I ran PBEsol in Quantum ESPRESSO to find the share of Zn replaced by Mg at which ZnTe (zinc blende) reaches a Grüneisen parameter of 0.856. The tolerance was 0.020. The runs are limited to 0, 25, 50, 75 and 100 %.

The first run, at 50 %, gives 0.577. That is too low. One run doesn't show which way to go, so I made a second one at 0 %. It gives 0.854. This one is within the tolerance. The search is finished.